There are 9 crystals that contain cobalt to choose from. We look for one with a formation energy of -0.2254 eV/atom, within 0.0300 eV/atom, calculating one candidate at a time with WC in SIESTA 5.4.2.

The table below lists the mean nearest-neighbour distance of each candidate, as known from earlier calculations.

```
candidate,structure,mean nearest-neighbour distance (Å)
AlCo,CsCl type,2.4531
Co7Si4,P-6m2,2.2732
Li2FeCoP2,P-4m2,2.3299
In2Co2NiAu,P3m1,2.6347
Sr2MnCoO5,P4/mmm,2.0393
CoGe2,I4/mmm,2.5596
Al3Co,Imm2,2.4690
TiCoNi2Si4,Pm,2.3456
AlFe2Co3,P-3m1,2.4321
```

Among crystals that contain cobalt, a larger mean nearest-neighbour distance has mostly gone with a higher formation energy in earlier results. The search uses this to choose among the candidates.

For AlFe2Co3, the first candidate, the calculation yields -0.2642 eV/atom. The result falls short of the target. We therefore turn to AlCo, whose mean nearest-neighbour distance of 2.4531 Å is larger. Its value is -0.6165 eV/atom. Contrary to the rule of thumb, AlCo takes the result further from the target. Other factors besides the mean nearest-neighbour distance must play a part. We go on. Since the value is too low, the next candidate should have a larger mean nearest-neighbour distance. For CoGe2 (2.5596 Å), the result is 0.1568 eV/atom. The last two results define a straight line. It reaches the target at a mean nearest-neighbour distance of roughly 2.5070 Å, so Al3Co, at 2.4690 Å, is next. Its value is -0.2319 eV/atom. This value is close enough to the target of -0.2254 eV/atom. The search among the crystals ends here.